La2ScAlO6 (P4/mmm): pressure required for a given density

This report covers a search for the pressure that gives La2ScAlO6 (P4/mmm) a density of 6.03 g/cm³ within 0.01 g/cm³, based on CHGNet 0.3.0 calculations in the chgnet package. No settings other than 0, 2, 4, 6 and 8 GPa can be run.

Run 1 at 2 GPa: 6.09 g/cm³.

The result so far is too high, and pressure raises the density. On that basis the search continues with 0 GPa, which returns 6.03 g/cm³. This agrees with the target within tolerance, which ends the search.